For BSb (zinc blende), the longitudinal speed of sound depends on share of Sb replaced by As. Which value gives 7.19 km/s, within 0.08 km/s? LDA calculations in CP2K decide. We may pick from 0, 25, 50, 75 and 100 %. No other setting can be run.

Run one is at 25 %. It yields 6.38 km/s. That is too low. One run does not show which way to go. So a second run follows at 75 %. It gives 7.19 km/s. It meets the tolerance. In total the search took two runs.